The question considered here is the biaxial strain in the (100) plane at which MgZnO2 (P-4m2) attains a maximum zone-centre phonon frequency without LO shift of 540.49 cm⁻¹, with a tolerance of 2.00 cm⁻¹. Calculations with PET-MAD-S 1.6+D3(BJ), carried out in UPET, are used to answer it. Calculations are available only at -1.2, 0, +1.2 and +2.4 %.

A first calculation at 0 % yields 555.82 cm⁻¹. The value is higher than the target. To establish which way to proceed, a second calculation is performed at +1.2 %, which yields 541.23 cm⁻¹. The result meets the target of 540.49 cm⁻¹ within the tolerance, so the search stops after two runs.